At which pressure does the volume per atom of WMoN (R3m) reach 12.06 Å³, within 0.01 Å³? I answer this with r2SCAN calculations in VASP 6.6.1. In this workflow I am limited to the settings 0, 1.5, 3, 4.5 and 6 GPa.

My first run is at 3 GPa and gives 11.96 Å³. At this point the result was too low. It is known that pressure lowers the volume per atom, so the next run used 0 GPa and gave 12.06 Å³. The search is complete after two runs, as the result falls within the tolerance.